For SnO2 (rutile), the pressure is varied until the mean nearest-neighbour distance lies within 0.001 Å of 2.052 Å. The mean nearest-neighbour distance at each setting is calculated with PBEsol in VASP. Runs are available only at 0, 1.5, 3 and 6 GPa.

Run 1 at 0 GPa: 2.067 Å. The result so far is too high. Since pressure usually brings the atoms closer together, the next run uses 3 GPa, which gives 2.052 Å. This is within the tolerance, and the search ends.